For ZnSnAs2 (I-42d), the aim is a maximum zone-centre phonon frequency without LO shift of 273 cm⁻¹, within 3 cm⁻¹. The pressure is varied, and each setting is calculated with revPBE in SIESTA. The accessible settings are limited to 0, 1.5, 3 and 6 GPa.

Starting at 1.5 GPa, the calculation returns 245 cm⁻¹. The result lies below the target. A single run gives no direction, so the next run is at 3 GPa. This yields 250 cm⁻¹. The right direction is now known, but more is needed. The next run at 6 GPa gives 271 cm⁻¹. The result lies within the tolerance. The setting 6 GPa gives 271 cm⁻¹, which meets the target of 273 cm⁻¹. In all, three runs were needed.